### Setting the strain normal to the plane of BiSb3Te4S2 (R3m) by biaxial strain in the (001) plane

The goal is the biaxial strain in the (001) plane at which BiSb3Te4S2 (R3m) has a strain normal to the plane of −2.878 %, to within 0.300 %. Each run uses PBE+D3(BJ) in VASP 6.6.1. Calculations can be done for -2.4, -1.2, +1.2 and +2.4 % and for no other setting.

The first run, at −2.4 %, gives 2.655 %.

Current value: too high. Because a crystal that is stretched in a plane usually gets thinner across it, we move to −1.2 %. Result: 1.306 %.

The linear estimate from the last two runs is about +2.5 %. We take +2.4 %, the nearest available, and obtain −2.755 %.

This meets the target, −2.878 %, within the tolerance. The search took three runs.